### Volume per atom across crystals of space group Cmcm: search for a target value

Candidates come from a set of 13 crystals of space group Cmcm, and PBE calculations in VASP 6.6.1 give the volume per atom of each in turn until one reaches 15.0 Å³, within 0.7 Å³. The mean atomic mass of each candidate is already known and appears in the table below.

\begin{tabular}{lr}
\hline
candidate & mean atomic mass (u) \\
\hline
Ti2C & 35.9 \\
Te & 127.6 \\
CaSn2O5 & 44.7 \\
Be2S & 16.7 \\
BF & 14.9 \\
DyAgH2 & 68.1 \\
Cu4Sn3 & 87.2 \\
Ga2TeS5 & 53.4 \\
HfTa & 179.7 \\
VSi2 & 35.7 \\
Ho2O & 115.3 \\
Si2B3 & 17.7 \\
BeB & 9.9 \\
\hline
\end{tabular}

Among crystals of space group Cmcm, a higher mean atomic mass mostly goes with a larger volume per atom, according to earlier results. The search uses this to choose among the candidates.

1. The first candidate is Ga2TeS5, with a volume per atom of 23.8 Å³.
2. This is too high, so the next candidate has a lower mean atomic mass: BeB, at 9.9 u. It gives 7.4 Å³.
3. From a straight line through the two latest points, the target lies at a mean atomic mass of about 30.1 u. Among the rest, VSi2 with 35.7 u is closest. It returns 13.2 Å³.
4. Joining the last two results by a straight line gives a mean atomic mass of roughly 43.7 u. We take CaSn2O5 (44.7 u), the nearest candidate left, and obtain 14.8 Å³.

That identifies the crystal in question, which ends the search after four runs.